# How the share of Li replaced by K can be chosen to give Li2O (antifluorite) a required volume per atom

Our question concerns Li2O (antifluorite): for which share of Li replaced by K is its volume per atom equal to 20.2 Å³, within a tolerance of 0.6 Å³? We answer it by calculation, using the unnamed plane-wave code with PBEsol. The available settings are limited to 0, 12.5, 62.5, 87.5 and 100 %, and the answer must be sought among these.

At 12.5 %, the calculated value is 9.9 Å³. So far the result is too low. To find out which direction raises it, we try 87.5 % and obtain 19.8 Å³. With this result the target is met within the tolerance. In total the search required two runs.